### Finding a crystal with a given volume per atom among crystals that contain gallium

We want to find, among 10 crystals that contain gallium, one with a volume per atom of 33.863 Å³, give or take 0.800 Å³. Candidates are calculated one after another with PET-OMat-S+D3(BJ) in UPET.

Below, each candidate is listed with its known mean atomic mass.

\begin{tabular}{lrr}
\hline
candidate & structure & mean atomic mass (u) \\
\hline
GaAlAs2 & P3m1 & 61.6 \\
GaS & R-3m & 50.9 \\
Ga2SbAs & P-4m2 & 84.0 \\
Sc2Al2GaInN6 & Cm & 34.4 \\
AlGa2As3 & I-4m2 & 65.2 \\
GaB2As3 & P3m1 & 52.7 \\
CsRbGa2BrCl5 & Imm2 & 61.5 \\
GaH3NF3 & Aem2 & 18.0 \\
AlGaIn2Te4 & P3m1 & 104.6 \\
GaIn3Sb4 & Pmm2 & 112.7 \\
\hline
\end{tabular}

Among crystals that contain gallium, a higher mean atomic mass has mostly gone with a larger volume per atom in earlier results. We use this to choose the next candidate.

A first calculation, for GaS, yields a volume per atom of 21.485 Å³. Since the value is too low, a crystal with a higher mean atomic mass comes next. That is AlGaIn2Te4, at 104.6 u, and it yields 32.432 Å³. The linear estimate from the last two results is a mean atomic mass of about 111.6 u. The closest remaining candidate is GaIn3Sb4, at 112.7 u, which gives 33.372 Å³. This is the crystal in question, found after three runs.